### The transverse speed of sound of crystals that contain palladium: locating a target value

This example searches among 12 crystals that contain palladium. The goal is a transverse speed of sound of 2.6 km/s, within 0.1 km/s. Each run calculates one candidate with PBE in VASP. We already know the volume per atom of every candidate from earlier calculations. The values are as follows.

\begin{tabular}{lrr}
\hline
candidate & structure & volume per atom (Å³) \\
\hline
MnCoPd2 & Pmmm & 13.95 \\
PdS & rock salt & 16.12 \\
Fe3Pd2Pt & P4/mmm & 13.89 \\
PdS & wurtzite & 19.54 \\
CdPd & WC type & 17.87 \\
ZnPdO2 & Pmna & 12.58 \\
Ni3Pd & Cmmm & 12.15 \\
AuPd3 & Cu3Au type & 15.94 \\
MgPd3 & Cu3Au type & 15.61 \\
PdPt3 & Cu3Au type & 15.49 \\
YCdPd & half-Heusler & 24.79 \\
PdS & P4\_2/mmc & 19.26 \\
\hline
\end{tabular}

To choose, we look at earlier results for crystals that contain palladium. There, a lower transverse speed of sound mostly goes with a larger volume per atom.

For PdS (P4_2/mmc), the first candidate, we get 1.9 km/s.

The value is below the target. The next candidate should have a smaller volume per atom. We take Fe3Pd2Pt, whose volume per atom is 13.89 Å³. The result is 2.7 km/s.

So this is the crystal we wanted. The search took two runs.